One at a time, 12 crystals of space group P-3m1 are calculated with LDA in GPAW 26.7.0 until one shows a mean nearest-neighbour distance of 2.40 Å, within 0.02 Å.

Listed below is the mean atomic mass of every candidate, which is known in advance.

| candidate | mean atomic mass (u) |
|---|---|
| WTeS | 114.5 |
| TiAl3Ni2 | 41.0 |
| CaHg2Sb2 | 137.0 |
| SrCd2As2 | 92.5 |
| SiSn | 73.4 |
| Ta3SiB2 | 98.8 |
| BaAl2C2 | 43.1 |
| Sc2GaN3 | 33.6 |
| HfSeS | 96.5 |
| ReSeS | 99.1 |
| Sc2Zn2S5 | 42.3 |
| Al3Ni2Rh | 50.2 |

The choice is guided by earlier results for crystals of space group P-3m1: in these, a higher mean atomic mass mostly comes with a larger mean nearest-neighbour distance.

The first candidate is Ta3SiB2, and its mean nearest-neighbour distance comes out as 2.30 Å. That is too low, so a crystal with a higher mean atomic mass comes next: WTeS, whose mean atomic mass is 114.5 u. It gives 2.50 Å. A straight line through the last two results puts the target at a mean atomic mass of about 106.7 u. Of those left, ReSeS comes nearest (99.1 u), and it gives 2.41 Å. The crystal thus meets the target within the tolerance, and the search ended.